This search aims to identify, among 12 crystals that contain germanium, one whose band gap equals 1.4 eV within 0.2 eV. The band gap of each candidate is computed individually with G0W0@r2SCAN in VASP. All calculations used structures that had previously been relaxed with r2SCAN. The candidates are listed below together with their mean atomic mass, which is known in advance.

```
candidate,mean atomic mass (u)
GeO2 (Fd-3m),34.9
Si3GeO8 (Cmmm),23.7
Ag4SiGeS6 (P1),60.4
Hf2GeN4 (P-3m1),69.4
Si3GeO8 (Pmmm),23.7
HfSi2GeO8 (Pm),36.3
Ge3Se4O2 (P1),62.9
BeCu2GeTe3Se (P1),83.8
GeSn3O8 (Pmmm),46.4
Li2GeF6 (P321),22.3
TiGeO4 (F-43m),30.7
Hf3GeO8 (Pmmm),61.3
```

The choice of the next candidate is guided by earlier results for crystals that contain germanium, in which a higher mean atomic mass is mostly accompanied by a smaller band gap.

1. For Si3GeO8 (Cmmm), the first candidate, the result is 7.2 eV.
2. This is above the target, so a crystal with a higher mean atomic mass is taken next. The choice is Ag4SiGeS6, whose mean atomic mass is 60.4 u, and it gives 2.0 eV.
3. Joining the last two results by a straight line places the target near a mean atomic mass of 64.6 u. Among the candidates left, Ge3Se4O2 (62.9 u) is the closest, and its calculation yields 2.6 eV.
4. With Ge3Se4O2, the search moved away from the target rather than toward it, in contradiction to the rule of thumb. Evidently more than the mean atomic mass is involved. The search is carried on from here. Since the value exceeds the target, the next candidate should have a higher mean atomic mass. The calculation for Hf2GeN4, whose mean atomic mass is 69.4 u, gives 1.3 eV.

The crystal thus meets the target of 1.4 eV, and the search concludes.